Among 8 films that contain aluminium, which one has an ionisation energy of 8.09 eV (within 0.10 eV)? We compute candidates singly with PBE0 in the unnamed plane-wave code. The structures come from a prior relaxation with PBEsol. We start from the band gap of the candidates, which earlier calculations provide and the following table shows.

```
candidate	crystal structure	film	band gap (eV)
ScAlN2(110)	P4/mmm	17.2 Å	2.9
Al2TeC(11-20)	R3m	10.8 Å	1.9
AlIn4Sb2P3(11-20)	R3m	8.6 Å	2.3
Sc2AlInN4(11-20)	R-3m	7.9 Å	2.3
AlGa4Sb5(11-20)	R3m	4.3 Å	2.3
Al2Ga2SiO8(001)	C2/m	14.9 Å	4.2
LaAlO3(11-20)	R-3c	8.0 Å	6.1
AlBiO3(11-20)	R3c	10.7 Å	4.0
```

Earlier results on films that contain aluminium guide the search. In that group, crystals whose band gap is larger mostly have a higher ionisation energy.

The search begins with AlIn4Sb2P3(11-20) and obtains 5.68 eV. The value lies below the target, so the next candidate has a larger band gap: Al2Ga2SiO8(001) at 4.2 eV, giving 8.07 eV. That matches the target 8.09 eV within the tolerance, and the search stops at this crystal after two runs.